### Reaching a target volume per atom in Ga3InO6 (Cm) by varying the pressure

We want the pressure at which Ga3InO6 (Cm) has a volume per atom of 10.821 Å³. A deviation of up to 0.060 Å³ is acceptable. The calculations use MACE-MPA-0 in MACE. Runs are available only at 0, 3, 4.5 and 6 GPa.

The search starts at 0 GPa, which gives 12.245 Å³. So far the value is too high. We know that pressure lowers the volume per atom. The search therefore moves to 3 GPa. The result is 11.151 Å³.

Draw a straight line through the last two results. It meets the target near 3.9 GPa. We run the nearest setting, 4.5 GPa, and get 10.976 Å³. By a linear estimate, the target lies at about 5.8 GPa. The nearest setting available is 6 GPa, which yields 10.838 Å³. This falls within the tolerance. No further runs are needed.

The table lists every run described above, in the order in which it was made.

| pressure (GPa) | volume per atom (Å³) |
|---|---|
| 0 | 12.245 |
| 3 | 11.151 |
| 4.5 | 10.976 |
| 6 | 10.838 |